Which strain along [0001] under uniaxial stress brings the maximum zone-centre phonon frequency without LO shift of Li2NbSbO6 (R-3) to a set value

The question is which strain along [0001] under uniaxial stress gives Li2NbSbO6 (R-3) a maximum zone-centre phonon frequency without LO shift of 775.2 cm⁻¹, to within 0.6 cm⁻¹, and it is answered by PBE calculations in SIESTA. Calculations are available only at -0.75, 0, +0.75 and +1.5 %, so the answer has to be chosen from among these settings.

Starting at 0 %, the result is 778.5 cm⁻¹. Since the result is too high and a single point gives no direction, a second run at +1.5 % is needed. It yields 770.9 cm⁻¹.

Taking the last two runs as points on a straight line puts the target at roughly +0.65 %. Running at +0.75 %, as near to that as the settings allow, gives 775.1 cm⁻¹. With this result inside the tolerance, the search is finished.